We determine the biaxial strain in the (0001) plane for which the volume per atom of Al2AsP (P3m1) equals 21.81 Å³ within 0.03 Å³, and we do so by running CHGNet 0.3.0 calculations in the chgnet package. We can only run the calculations at -2, -1, 0, +1 and +2 %.

At 0 %, our first run yields 21.99 Å³. The current value is too high, and stretching a crystal usually gives it more volume. The next setting is therefore -2 %. It returns 21.70 Å³.

Drawing a straight line through the last two results, we place the target at about -1.2 %. At -1 %, the nearest setting we can use, the result is 21.82 Å³. The search stops here, with three runs in total, because this value matches 21.81 Å³ closely enough.